### Finding the biaxial strain in the (100) plane that gives GeO2 (rutile) the wanted minimum direct gap

The goal is a minimum direct gap of 1.49 eV for GeO2 (rutile), within 0.04 eV. We vary the biaxial strain in the (100) plane and calculate each setting with PBE in FLEUR. We take the structures from an earlier relaxation with PBEsol. We pick the answer from 0, +1.5, +3 and +4.5 %, because those are the only settings we can run.

Our first run uses 0 % and returns 1.61 eV. We begin at the edge of the range and get a value that is too high. This leaves one direction open, so we continue with +1.5 % and obtain 1.40 eV. Our runs at 0 % and +1.5 % enclose 1.49 eV, but both miss it by more than the tolerance, and no setting lies between them. We therefore report +1.5 % as the closest, with 1.40 eV. A linear estimate places 1.49 eV at about +0.9 %.